The lattice parameter a of GaP (wurtzite) should come to 3.85 Å, within 0.02 Å. I searched for the share of P replaced by Sb that does this, using HSE06 in VASP. The calculations can only be done at 0, 25, 50, 87.5 and 100 %, so those are the values to pick from.

The starting point was 87.5 %, which gave 4.27 Å. The value was too high. With one point I didn't know the direction, so I tried 50 %. That gave 4.08 Å. A straight line through the last two runs reaches the target at about 5 %. The nearest available setting is 0 %. It gave 3.85 Å. This lies within the tolerance of the target. The search took three runs.